**Searching crystals of space group I-4m2 for a wanted formation energy**

Among 15 crystals of space group I-4m2, we want one whose formation energy comes to −0.94 eV/atom, within 0.04 eV/atom. The calculations use PET-OMAD-S in UPET 0.3.1, one candidate at a time. We already have the mean atomic mass for all candidates, as listed here:

```
candidate     mean atomic mass (u)
In3AsN2                       74.6
Cd5Te2SeS2                    96.0
ScGeSbSe4                     79.3
ScGeSbS4                      52.5
SrCuAgGe2                     80.9
Al3Ga2In2Sb7                  93.0
AlSb                          74.4
Al3PN2                        23.3
ScGeSbTe4                    107.1
SnBiSbTe4                    137.1
AlGa2SbAs2                    73.0
SrZnPdGe2                     80.9
In2GeS4                       61.5
Mg4PNCl2                      26.6
YSc2InN4                      43.7
```

To choose well, we use what earlier results show for crystals of space group I-4m2, namely that a higher mean atomic mass mostly comes with a higher formation energy.

1. The first candidate is In2GeS4, which gives −0.41 eV/atom.
2. Since the result is too high, the next candidate should have a lower mean atomic mass. We take Al3PN2 (23.3 u) and get −0.96 eV/atom.

This crystal matches the target of −0.94 eV/atom, so we are done after two runs.